Here the question is at which biaxial strain in the (100) plane the density of HfSi2O6 (C222) comes to 3.542 g/cm³ (within 0.004 g/cm³). Calculations with PBE in GPAW provide the answer. Runs are available at -2.4, -1.6, -0.8 and 0 % and at no other settings.

At 0 %, the starting point, the result is 3.486 g/cm³. The value so far is too low. Since stretching a crystal usually lowers its density, the next run moved to -1.6 %, which gave 3.544 g/cm³. This is within the tolerance of the target value, so the search ends here after two runs.